Among 9 crystals of space group Pm, I searched for the one whose formation energy is -0.51 eV/atom, with a tolerance of 0.03 eV/atom. I calculated the formation energy for each candidate in turn using PBE+D3(BJ) in VASP.

The table below lists the volume per atom of each candidate, taken from earlier calculations.

```
candidate       volume per atom (Å³)
Nb2W2Te2SeS5                  20.235
Ti4TeSe6S                     21.404
Bi2SbAsTe5Se                  30.792
Al4Se3S                       23.753
Nb2Mo2Te3Se2S3                20.980
TiSnTe2Se2                    26.666
ZrTi3Te2Se6                   22.729
W2Mo2Te5SeS2                  22.061
Bi2Sb6Te6SeS5                 28.078
```

I chose the next candidate based on earlier results for crystals of space group Pm, where a larger volume per atom usually comes with a higher formation energy. For Bi2SbAsTe5Se, the first candidate, I got a formation energy of -0.15 eV/atom. This was too high, so I chose a crystal with a smaller volume per atom next: TiSnTe2Se2, whose volume per atom is 26.666 Å³. It gave -0.53 eV/atom. That meets the target of -0.51 eV/atom within the tolerance, so this is the crystal I wanted, found after two runs.